The question was what pressure brings the volume per atom of SiGeSn2 (R3m) to 27.35 Å³, give or take 0.03 Å³. I searched for the answer with r2SCAN in VASP. The settings available to me are 0, 0.5, 1 and 1.5 GPa, and nothing in between.

I started at 0 GPa and got 28.00 Å³. The last result was too high, and since pressure lowers the volume per atom, 1 GPa was the sensible next setting. That run gave 27.55 Å³.

Following a straight line through the last two results, I expected the target near 1.44 GPa. So I tried 1.5 GPa, the nearest setting, and got 27.34 Å³. This is close enough to 27.35 Å³, and the search ended with that run.